**Finding the biaxial strain in the (0001) plane that gives Ti (hcp) a chosen mean nearest-neighbour distance**

Our task is to find the biaxial strain in the (0001) plane for which the mean nearest-neighbour distance of Ti (hcp) comes to 2.835 Å, allowing a deviation of 0.001 Å. The calculations are done with PBEsol in the unnamed code. Keep in mind that the search is limited to the settings -1.6, -0.8, 0, +0.8 and +1.6 %, because runs can only be carried out at these.

To start, we try 0 %, which gives 2.840 Å. This is too high, and a single run does not tell us which way to go. So we make a second run, at −1.6 %, which gives 2.851 Å. A straight line through the last two runs reaches the target at about +0.73 %. The nearest available setting is +0.8 %, which gives 2.835 Å. That is what we were looking for. The run at +0.8 % gives 2.835 Å, and the search is finished after three runs.